In this section, the pressure was sought at which the minimum direct gap of Mo2TeSe2S (Cm) reached 0.950 eV to within 0.003 eV. The runs were made with PBE+D3(BJ) in VASP. Only the settings 0, 1, 2 and 4 GPa were open to calculation.

Starting at 0 GPa, the calculation gave 0.866 eV.

The opening run sat at the limit of the available settings and fell short of the target. With every remaining setting lying on one side, 2 GPa followed and gave 0.949 eV.

Since the value was within the tolerance, the search concluded, having required two runs in all.